**CaZnAg (C2/m): biaxial strain in the (001) plane required for a target density**

At what biaxial strain in the (001) plane does the density of CaZnAg (C2/m) come to 5.675 g/cm³, within 0.009 g/cm³? This is settled by calculations with WC in SIESTA. Runs could be performed at -1.5, -0.75, 0, +0.75 and +1.5 % and at no other settings.

The search starts at 0 %, which gives 5.588 g/cm³. Since stretching a crystal usually lowers its density and the present value is too low, -1.5 % is the natural next setting. It yields 5.673 g/cm³. This is close enough to the target, and two runs suffice.